Target: a strain normal to the plane of -0.35 % for CsPbF3 (cubic perovskite), within 0.07 %. Variable: biaxial strain in the (001) plane. Method: PBE+D3(BJ) in GPAW 26.7.0. The calculations can be done at -1.5, -0.75, +0.75 and +1.5 % and at no other setting.

The first run is at -1.5 %. It gives 0.72 %. Because a crystal that is stretched in a plane usually gets thinner across it and the current value is too high, the next setting to try is +0.75 %. This yields -0.33 %. The tolerance is met. The search stops here.